The aim here is to find the thickness of a film with (100) faces at which the mean nearest-neighbour distance of La2NiS4 (I4/mmm) reaches 2.5366 Å, to within 0.0020 Å. This was done with calculations using PBE in the unnamed code. Because the available runs cover just 4.7, 7, 9.4 and 11.7 Å, the question can only be answered to the resolution of these settings.

The first run, at 7 Å, gives 2.5304 Å.

Since this is too low and a single run gives no direction, a second run followed at 4.7 Å, giving 2.5049 Å.

Since the last step went the wrong way, a run was made on the other side at 9.4 Å, giving 2.5368 Å.

This is close enough to 2.5366 Å to meet the tolerance, and so the search ended.